Search over share of As replaced by P for a chosen density of GaAs (zinc blende)

At which share of As replaced by P does the density of GaAs (zinc blende) come to 4.930 g/cm³, within 0.050 g/cm³? The search answers this with PBE calculations in VASP 6.6.1. Calculations are available only at 0, 25, 50, 75 and 100 %.

Run 1 is at 25 % and gives 4.831 g/cm³. The target is higher than this. To learn which way to go, a second run is made at 75 %. It yields 4.309 g/cm³. The direction was wrong. The next setting is 0 %, on the opposite side. It yields 5.059 g/cm³. Between 0 % and 25 % there is no further setting. Their results enclose the target of 4.930 g/cm³. Neither lies within the tolerance. 25 % is closest, with 4.831 g/cm³. The target would be reached at about 14 % on a straight line.